The question was which share of Ge replaced by Si brings the lattice parameter b of MgGeN2 (Pna2_1) to 6.533 Å, give or take 0.008 Å. I answered it with SevenNet-l3i5+D3(BJ) runs in SevenNet 0.13.0. We can only run it at 0, 25, 50, 75 and 100 %.

I started at 0 %. That gave 6.617 Å.

My first run was at an end of the range. The value came out too high. That leaves settings on one side only, so I moved to 50 %. It gives 6.534 Å.

This lies within the tolerance of the target. The search took two runs.